At which biaxial strain in the (0001) plane does the volume per atom of CoNiMo2P2 (P-62m) come to 11.905 Å³, within 0.007 Å³? We answer this with MACE-MPA-0 calculations in MACE. Calculations are available only at -1, -0.5, 0, +0.5 and +1 %.

The first run, at -1 %, gives 11.840 Å³. The value so far is too low. Since stretching a crystal usually gives it more volume, the next run used -0.5 %, which gave 11.868 Å³.

The linear estimate from the last two runs places the target near +0.16 %. We run at 0 %, the closest available setting, and obtain 11.902 Å³. The result meets the target of 11.905 Å³ within the tolerance, ending the search after three runs.